Using UPET and PET-MAD-S 1.6, we look for the biaxial strain in the (0001) plane at which the calculated mean nearest-neighbour distance of Ge7Sn (R3) equals 2.521 Å, allowing a deviation of 0.002 Å. Keep in mind that runs are available only at 0, +1.2, +2.4 and +3.6 %, so the answer has to be one of these values.

At 0 %, where we start, the calculation gives 2.484 Å.

Our current result is too low, and we know that stretching a crystal usually moves its atoms apart. This tells us which side of the range to search, and the next run, with +2.4 %, gives 2.508 Å.

If we draw a straight line through the two most recent results, it meets the target near +3.7 %. We therefore run at +3.6 %, the closest setting we can use, and get 2.521 Å.

That is close enough to the target of 2.521 Å, and the search stops after three runs.